We screen 12 tin-doped crystals for a change in volume per atom of -0.5 %, allowing 0.1 %, with sequential r2SCAN+D3(BJ) calculations in VASP 6.6.1.

The following table collects the distance to the site's neighbours of each candidate as obtained in earlier calculations.

| candidate | crystal structure | defect | mean distance to neighbours (Å) |
|---|---|---|---|
| HfTiS4 | P-3m1 | Sn-doped, cell of 24 atoms | 2.55 |
| Mg2Al2Se5 | P-3m1 | Sn-doped, cell of 36 atoms | 2.67 |
| GeS2 | P4_2/nmc | Sn-doped, cell of 24 atoms | 2.39 |
| Bi4Se3 | R-3m | Sn-doped, cell of 28 atoms | 2.99 |
| BiI | C2/m | Sn-doped, cell of 24 atoms | 2.97 |
| ScAlSe3 | P3m1 | Sn-doped, cell of 35 atoms | 2.70 |
| GaBP2 | R3m | Sn-doped, cell of 28 atoms | 2.42 |
| HfPtSe4 | P-3m1 | Sn-doped, cell of 24 atoms | 2.68 |
| InSe | R3m | Sn-doped, cell of 28 atoms | 2.77 |
| In3Te4 | R-3m | Sn-doped, cell of 28 atoms | 3.06 |
| GaSe | P-6m2 | Sn-doped, cell of 32 atoms | 2.67 |
| HfTe2 | CdI2 type | Sn-doped, cell of 27 atoms | 2.97 |

The choice of candidates follows a trend seen in earlier results for tin-doped crystals. In these, a larger distance to the site's neighbours usually comes with a smaller change in volume per atom.

1. We start with Sn-doped GaSe and obtain a change in volume per atom of 1.6 %.
2. The value exceeds the target. We therefore choose Sn-doped BiI, whose distance to the site's neighbours is larger at 2.97 Å, and obtain -0.6 %.

This makes it the crystal sought, and the search stops here.